I searched for the thickness of a film with (11-20) faces at which the calculated mean nearest-neighbour distance of MgTe (wurtzite) equals 2.8016 Å within 0.0010 Å. All runs used PW91 in SIESTA. I could run the calculations only at the following settings: 6.8, 11.4, 16 and 20.5 Å.

At 6.8 Å, the first calculation yielded 2.7844 Å.

Since the first result, taken at the outermost setting, was too low, only one direction was left to explore. The next run used 16 Å and returned 2.8022 Å. With this value inside the tolerance, I ended the search, having made two runs.